**A crystal with a chosen minimum direct gap among crystals of space group P1**

The question is which of 11 crystals of space group P1 has a minimum direct gap of 1.1 eV, to within 0.1 eV. We answer it with r2SCAN calculations in GPAW 26.7.0, one candidate at a time.

The table collects the mean atomic mass of the candidates, which we know before starting.

| candidate | mean atomic mass (u) |
|---|---|
| CdAg2HgAs2S6 | 72.6 |
| ScInSiGeO7 | 33.9 |
| HfTi7O16 | 32.1 |
| ZnCu2SnSeS3 | 60.8 |
| CdHg5S6 | 109.0 |
| Zr3HfSe8 | 90.3 |
| SnO2 | 50.2 |
| Mg3Si2Ge2SnN8 | 31.6 |
| AlTlCu2SeS3 | 66.7 |
| ZrZnCu2Se3S | 69.1 |
| Ta3NbO10 | 56.8 |

Earlier results for crystals of space group P1 show that those with a higher mean atomic mass mostly have a smaller minimum direct gap, and this trend guides the choice among the candidates. A first calculation for CdAg2HgAs2S6 gives 1.7 eV. Since the result is too high, the next candidate has a higher mean atomic mass. For Zr3HfSe8 (90.3 u), we obtain 1.1 eV. This crystal meets the requirement, and no further candidates need checking.